Target transverse strain of IrMo (Pmma): search over the strain along [010] under uniaxial stress

This search seeks the strain along [010] under uniaxial stress for which the transverse strain of IrMo (Pmma) equals 0.41 % within 0.04 %. All runs are PBEsol calculations in VASP. Only the settings -2, -1, +1 and +2 % are available for calculation.

At -1 %, the first run yields 0.21 %. The last result was too low. The relevant physical fact is that a crystal that is stretched in one direction usually shrinks across it. Accordingly, -2 % was chosen next. This run gave 0.42 %. The deviation from 0.41 % is within the tolerance. In total, the search took two runs.